To find the shear strain between [001] and [110] at which AlAs (zinc blende) had a minimum direct gap of 1.62 eV, within 0.01 eV, a series of PBE calculations was run in VASP. Only the settings 0, +1.5, +3 and +4.5 % were available for the runs.

A first run was made at 0 % and gave 1.76 eV.
At the outermost setting the value was too high. This left the settings on one side only, and of these +1.5 % was taken next. It gave 1.70 eV.
Drawing a straight line through the last two results placed the target near +3.5 %. The closest setting available was +3 %, and it gave 1.62 eV.
Since this fell within the tolerance, the search stopped after three runs.